### Which share of Cs replaced by Na gives CsF (rock salt) the wanted transverse speed of sound

To find the share of Cs replaced by Na at which the transverse speed of sound of CsF (rock salt) is 1.520 km/s, within 0.070 km/s, I ran a series of calculations with PBEsol in Quantum ESPRESSO. Runs are possible only at 0, 25, 75 and 100 %, so that is the set of settings to choose from.

I started at 25 % and got 1.664 km/s.

The value was too high. A single run says nothing about the direction, so the second run went to 0 %, where the result was 1.488 km/s.

Since this lies within the tolerance, the search was complete after two runs.